Tuning the minimum direct gap of GeO2 (rutile) by biaxial strain in the (110) plane

Which biaxial strain in the (110) plane brings the minimum direct gap of GeO2 (rutile) to 0.831 eV, within 0.030 eV? PBE calculations in VASP 6.6.1 are made at several settings to find out. The available settings are limited to 0, +0.75, +1.5 and +2.25 %.

The first run, at 0 %, gives 1.201 eV.

With the extreme setting, the first result was too high. The search therefore continued on the one remaining side with +1.5 %, which gave 0.837 eV.

This meets the target of 0.831 eV within the tolerance, and the search stops after two runs.